Goal: a maximum zone-centre phonon frequency without LO shift of 151.4 cm⁻¹, within 20.0 cm⁻¹, among 12 crystals of space group I4/mmm. Method PET-MAD-S 1.6, program UPET 0.3.1, one crystal per run.

Candidates with their bulk modulus, as calculated before:

| candidate | bulk modulus (GPa) |
|---|---|
| Zr2HfCN2 | 210 |
| Nb2Mo3 | 151 |
| Cd2PbF6 | 96 |
| Ti2VCN2 | 254 |
| NbGe2 | 134 |
| Hf2NbMo2C5 | 256 |
| Lu2InN3 | 170 |
| Nb2V3C5 | 251 |
| Ti2Al12WMo | 116 |
| GaPb4 | 46 |
| Al4CuMo | 93 |
| Zr2N2O | 142 |

Guide for the search: in earlier results for crystals of space group I4/mmm, maximum zone-centre phonon frequency without LO shift mostly rises with bulk modulus, a higher bulk modulus going with a higher maximum zone-centre phonon frequency without LO shift.

Start with Cd2PbF6: 382.1 cm⁻¹.

Too high, so the search moves to a lower bulk modulus. GaPb4, with 46 GPa, gives 107.8 cm⁻¹.

Below target, so higher bulk modulus next: Al4CuMo, bulk modulus 93 GPa, gives 379.6 cm⁻¹.

After three runs, the search ends here. Judging by the results to date and the rule used to choose candidates, the bulk modulus of the wanted crystal should lie between 46 GPa and 93 GPa, but no remaining candidate has a bulk modulus in that interval. The nearest was GaPb4, with 107.8 cm⁻¹.